**Which biaxial strain in the (111) plane gives Na2MoO4 (spinel) the mean nearest-neighbour distance we want?**

I want the mean nearest-neighbour distance of Na2MoO4 (spinel) to come to 1.9411 Å, within 0.0006 Å, and I search for the biaxial strain in the (111) plane that achieves this with PET-MAD-S 1.6 calculations in UPET 0.3.1. Keep in mind that the calculations cover just -1.5, -0.75, 0, +0.75 and +1.5 %. Values in between were not computed.

The first calculation is at −1.5 %. It gives 1.9364 Å.

The value so far is too low. Since stretching a crystal usually moves its atoms apart, I know which side to search on, and I try 0 % next. It gives 1.9458 Å.

By a straight line through the two most recent points, the target lies at about −0.75 %. At −0.75 %, the closest setting I can use, I get 1.9410 Å.

This meets the target of 1.9411 Å within the tolerance, and the search stops.